We want the Fermi velocity of NdS (rock salt) to come to 1.274 ×10⁵ m/s, give or take 0.004 ×10⁵ m/s, and we look for the strain along [001] under uniaxial stress that does this. Each run is a PBE calculation in the unnamed code. Our choice is restricted to -2.4, -1.2, 0, +1.2 and +2.4 %, because these are the only settings at which a run can be done.

We begin with 0 %, which gives 1.300 ×10⁵ m/s. That is too high, and from a single run we cannot tell which way to go. A second run at -1.2 % gives 1.337 ×10⁵ m/s. A linear estimate from the last two runs puts the target near +0.8 %. We run at +1.2 %, the closest available setting, and get 1.284 ×10⁵ m/s. That step helped but did not reach the target, so we continue to +2.4 % and get 1.273 ×10⁵ m/s. That is within the tolerance, and the search ends here. If we interpolate between the runs, the value of exactly 1.274 ×10⁵ m/s falls at about +2.29 %.

The table below lists every run described above, in the order in which it was made.

```
strain (%)	mean Fermi velocity (×10⁵ m/s)
0	1.300
-1.2	1.337
1.2	1.284
2.4	1.273
```